Finding the biaxial strain in the (100) plane that gives Ba3Cd2As4 (C2/m) the density we want

Suppose we want the density of Ba3Cd2As4 (C2/m) to be 5.90 g/cm³, give or take 0.01 g/cm³. What biaxial strain in the (100) plane is needed? Calculations with CHGNet 0.3.0+D3(BJ), using the chgnet package, will tell us. Each calculation has to use one of the settings listed here: -1, -0.5, 0, +0.5 and +1 %.

Starting at 0 %, we obtain 5.93 g/cm³. So far the value is too high. Since stretching a crystal usually lowers its density, the next setting to try is +0.5 %, which gives 5.90 g/cm³. This is near enough to 5.90 g/cm³, so we stop after two runs.